**Crystals of three elements: selecting by band gap**

Target: a band gap of 3.24 eV, within 0.08 eV. Candidates: 10 crystals of three elements. Method: mBJ in VASP, one calculation at a time. Before these calculations, the structures were relaxed with r2SCAN+D3(BJ).

The mean atomic mass of each candidate is already known:

```json
[
  {"candidate": "WMo3S8", "structure": "Pmm2", "mean atomic mass (u)": 60.68},
  {"candidate": "AlB7N8", "structure": "Cm", "mean atomic mass (u)": 13.42},
  {"candidate": "Hg2SeS", "structure": "P2_1/m", "mean atomic mass (u)": 128.05},
  {"candidate": "HfPtSe4", "structure": "P2/m", "mean atomic mass (u)": 114.91},
  {"candidate": "WTeSe", "structure": "P6_3mc", "mean atomic mass (u)": 130.14},
  {"candidate": "ZnSnO2", "structure": "P4mm", "mean atomic mass (u)": 54.02},
  {"candidate": "Hg2TeO4", "structure": "P2/c", "mean atomic mass (u)": 84.68},
  {"candidate": "Hg2SO4", "structure": "P2/c", "mean atomic mass (u)": 71.03},
  {"candidate": "CdSnO2", "structure": "P4mm", "mean atomic mass (u)": 65.78},
  {"candidate": "In2Se2S", "structure": "P-3m1", "mean atomic mass (u)": 83.93}
]
```

Among crystals of three elements, earlier results link the two properties. When the mean atomic mass is higher, the band gap is mostly smaller. The choice follows this.

First candidate: In2Se2S, giving 0.99 eV.

Since the result is too low, the next candidate has a lower mean atomic mass. This is AlB7N8, with 13.42 u. Its result: 3.24 eV.

The tolerance is met, so this is the crystal we wanted.